Screening crystals of two elements for a target bulk modulus

Which of 14 crystals of two elements has a bulk modulus of 344.1 GPa, within 10.0 GPa? The bulk modulus is calculated for one candidate at a time with LDA in SIESTA.

From earlier calculations, the volume per atom of every candidate is already known, as listed below.

| candidate | volume per atom (Å³) |
|---|---|
| TaFe (CsCl type) | 13.5 |
| Si7Sn (I-42m) | 21.4 |
| Si5Sn3 (P-43m) | 24.7 |
| NbN (WC type) | 10.5 |
| ScSi3 (Cu3Au type) | 14.8 |
| CaPd (CsCl type) | 19.7 |
| LiIn (Fd-3m) | 18.8 |
| YSe (rock salt) | 22.7 |
| ZnAu3 (Cu3Au type) | 16.0 |
| RuSi (P2_13) | 12.8 |
| ZnO (rock salt) | 9.4 |
| FeNi (P4/mmm) | 10.3 |
| CdSe (P6_3/mmc) | 26.3 |
| CoIr (P4/mmm) | 11.9 |

Since earlier results for crystals of two elements show a lower bulk modulus mostly where the volume per atom is larger, the candidates are chosen with this in mind. The search begins with CdSe, which gives 62.3 GPa. Too low. Moving to a smaller volume per atom, the next choice is CoIr (11.9 Å³), which yields 350.3 GPa. With this crystal found, the search is complete after two runs.